### TaSN (P4/nmm): setting the shear modulus by changing the share of S replaced by Se

At which share of S replaced by Se does the shear modulus of TaSN (P4/nmm) reach 70.0 GPa, within 0.7 GPa? Calculations with PET-OMat-S in UPET answer this. Only the values 0, 25, 50, 75 and 100 % can be sampled in the calculations.

At 25 %, the first run gives 82.5 GPa.

The value is too high. A second run, at 0 %, is needed to see which way to go. It gives 84.2 GPa.

The value moved away from the target. The next run goes the other way, to 50 %. It gives 74.8 GPa.

A linear estimate from the last two runs puts the target near 76 %. The closest setting is 75 %. It gives 73.4 GPa.

The value moved toward the target but did not reach it. The next run goes further, to 100 %. It gives 69.6 GPa.

This result lies close enough to the target of 70.0 GPa. The search stops after five runs.